Task: find the biaxial strain in the (001) plane at which HfNi2Si2 (I4/mmm) has a mean nearest-neighbour distance of 2.3705 Å (tolerance 0.0009 Å). Calculations are run with PBEsol in the unnamed code. No settings other than -1, 0, +1 and +2 % can be run.

At 0 %, 2.3654 Å is obtained. Because stretching a crystal usually moves its atoms apart, and the value obtained so far is too low, the search was moved to +2 %. This run gave 2.3775 Å. A straight line through the last two runs reaches the target at about +0.8 %. The nearest available setting, +1 %, gives 2.3711 Å. This is within the tolerance, and the search ends.